**Looking through crystals that contain samarium for the right density of states near the Fermi level**

My goal was to find, among 12 crystals that contain samarium, one whose density of states near the Fermi level comes to 1.056 states/eV per atom within 0.080 states/eV per atom. I ran PBE calculations in VASP 6.6.1 for one candidate at a time. Here is the mean nearest-neighbour distance for each candidate, taken from earlier calculations:

\begin{tabular}{lrr}
\hline
candidate & structure & mean nearest-neighbour distance (Å) \\
\hline
SmZnSi & P4/nmm & 2.77 \\
SrSm & R-3m & 4.02 \\
SmCuBiO4 & I4mm & 2.17 \\
SmAuSi & P4/nmm & 2.82 \\
SmSbTe & P4/nmm & 3.16 \\
SmTiSO2 & P4/mmm & 2.23 \\
SmB5P & P4mm & 1.86 \\
SmLuIn2 & Heusler & 3.29 \\
Sm2TiAlO6 & R-3 & 2.03 \\
SmZn2Pd2 & I4/mmm & 2.68 \\
Sm2TiAlO6 & P4/mmm & 2.06 \\
SmY2ClO4 & P4/mmm & 2.37 \\
\hline
\end{tabular}

I chose with one rule in mind: for crystals that contain samarium, earlier results show the mean nearest-neighbour distance and the density of states near the Fermi level mostly rise together, so a larger mean nearest-neighbour distance points to a higher density of states near the Fermi level.

The first candidate was SmZn2Pd2. Its density of states near the Fermi level is 2.532 states/eV per atom. The result exceeded the target, and a candidate with a smaller mean nearest-neighbour distance was chosen, SmB5P at 1.86 Å. This gave 1.082 states/eV per atom. So this is the crystal I was looking for, and I stopped after two runs.